# Finding the biaxial strain in its plane that gives ZnCl2 (single layer) the wanted electron affinity

The question is at which biaxial strain in its plane the electron affinity of ZnCl2 (single layer) reaches 2.989 eV, within 0.010 eV. I answer it with r2SCAN+D3(BJ) calculations in GPAW 26.7.0. Runs are available only at -2, -1, 0, +1 and +2 %.

At 0 % the result is 2.804 eV. The value is below the target. With only one point I cannot tell which way to move, so I ran a second calculation at +2 %, which gives 2.994 eV. That meets the target within tolerance. I ended the search after two runs. An interpolation between the runs puts the exact value of 2.989 eV at about +1.95 %.